**Adjusting strain along [1-100] under uniaxial stress to reach a chosen minimum direct gap in WMoSe2S2 (P-6m2)**

Task: find the strain along [1-100] under uniaxial stress at which the minimum direct gap of WMoSe2S2 (P-6m2) reached 0.84 eV, within 0.01 eV. Calculations were run with r2SCAN+rVV10 in VASP. Before these runs, the structures had been relaxed using PBE+D3(BJ). Runs were possible only at -1, -0.5, 0, +0.5 and +1 %.

First run at −0.5 %: 0.82 eV. Since the value was too low and one run gave no direction, the next run was placed at 0 %. Result: 0.79 eV. A linear estimate placed the target at about −0.83 %. The run was made at −1 % instead, as the nearest possible setting, and gave 0.85 eV. This result was close enough to the target of 0.84 eV, within the tolerance, and the search was finished.